### Finding a crystal with a chosen transverse speed of sound among crystals that contain oxygen

Out of 11 crystals that contain oxygen, the goal is one with a transverse speed of sound of 3.9 km/s, within 0.1 km/s. Candidates are calculated one after another with r2SCAN in the unnamed code.

For each candidate the mean atomic mass is already available:

```
candidate          structure  mean atomic mass (u)
ZrGeO4                  Cmmm                 37.98
Ba2NbRuO6              Fm-3m                 56.46
Li3Ag5O4                C2/m                 52.01
ZrSi3O8                 P2/m                 25.29
ScAlSi2O7                 C2                 21.83
Ti2GeSnO8               Immm                 34.59
Mg2ZnCdO4               Amm2                 36.30
BaNbO3      cubic perovskite                 55.65
BaSrZrTiO6               I-4                 46.00
MgZnSi4O10              Amm2                 22.63
TcO3               ReO3 type                 36.25
```

Earlier results for crystals that contain oxygen show that those with a higher mean atomic mass mostly have a lower transverse speed of sound. That is a useful guide when choosing the next candidate.

1. I started with Ti2GeSnO8, which gives 4.6 km/s.
2. The result is above the target, so I moved to a crystal with a higher mean atomic mass, namely ZrGeO4 (37.98 u). That gives 4.5 km/s.
3. To bring the value down, the next candidate needs a higher mean atomic mass. That is BaSrZrTiO6, with 46.00 u, which gives 4.2 km/s.
4. Drawing a straight line through the last two points, the target sits near a mean atomic mass of 54.02 u. The closest remaining crystal is BaNbO3, at 55.65 u, which gives 3.8 km/s.

BaNbO3 meets the target with 3.8 km/s, after four runs.